Finding the pressure that gives LiMgAs (half-Heusler) its desired minimum direct gap

At which pressure does the minimum direct gap of LiMgAs (half-Heusler) reach 3.11 eV, within 0.07 eV? Calculations with G0W0@PBEsol in VASP 6.6.1 are used to answer this question. The atomic positions and cell shapes come from a prior relaxation at the PBEsol level. Within this study, a crystal can be computed at 0, 5, 10 and 20 GPa only.

The first run, at 0 GPa, gives 2.61 eV. The search began at the very edge of the available settings, and that first result fell short. The next step was therefore 10 GPa, and it produced 3.55 eV. Drawing a straight line through the last two points places the target near 5.3 GPa. The run is made at 5 GPa, the nearest possible setting, and returns 3.14 eV. The value is acceptably close to 3.11 eV, and no further runs are required.